Looking for the biaxial strain in the (001) plane that puts the density of CoNiSi2 (Pmn2_1) at 6.049 g/cm³ to within 0.010 g/cm³, using PET-MAD-S 1.6 calculations in UPET. The available settings are limited to -1, 0, +1 and +2 %, and the answer must be sought among these.

The first run, at 0 %, gives 6.188 g/cm³. +2 % is the next setting to try, since the current value is too high and stretching a crystal usually lowers its density. It comes out at 6.055 g/cm³. That matches 6.049 g/cm³ within the tolerance. Search finished.